The goal is a crystal with an ionisation energy of 7.7 eV, within 0.2 eV, from among 13 films that contain oxygen. Each candidate is computed separately using PBE in the unnamed plane-wave code.

The table lists the mean nearest-neighbour distance of each candidate, taken from earlier calculations.

```
candidate          crystal structure                     film  mean nearest-neighbour distance (Å)
SiGeO4(100)                     Cmmm                    9.2 Å                                1.784
SnSiO4(100)                      I-4                   10.5 Å                                1.702
Li2TaSbO6(11-20)                 R-3                    7.8 Å                                1.925
MgAlInO4(11-20)                  R3m                    6.6 Å                                1.920
Zn4CdO5(10-10)                     –  14 Å, Cd at the surface                                1.997
GeSnO4(010)                     Cmmm                    6.6 Å                                1.944
Na2Nb2SeO5(10-11)                  –   9 Å, Se at the surface                                2.043
Cs2O(11-20)                     R-3m                    4.3 Å                                2.657
LaInCu2O4(010)                  C2/m                    9.1 Å                                1.931
Ba2MnO3(001)                    C2/c                   12.7 Å                                2.194
Li2NbBiO6(11-20)                 R-3                    5.3 Å                                1.952
Sr2NiMoO6(100)                  I4/m                    5.6 Å                                1.956
SrCaTi2O6(100)                 I-42m                   10.9 Å                                1.987
```

For films that contain oxygen, earlier results indicate that the ionisation energy is mostly lower where the mean nearest-neighbour distance is larger. This serves as a guide.

Starting with LaInCu2O4(010), the result is 4.0 eV. This is too low, so a crystal with a smaller mean nearest-neighbour distance is next: SnSiO4(100), with 1.702 Å. It gives 8.0 eV. A straight line through the last two results puts the target at a mean nearest-neighbour distance of about 1.719 Å. Of the remaining candidates, SiGeO4(100) is nearest, with 1.784 Å. It gives 7.8 eV. The result matches the target of 7.7 eV within the tolerance. This crystal is the one looked for.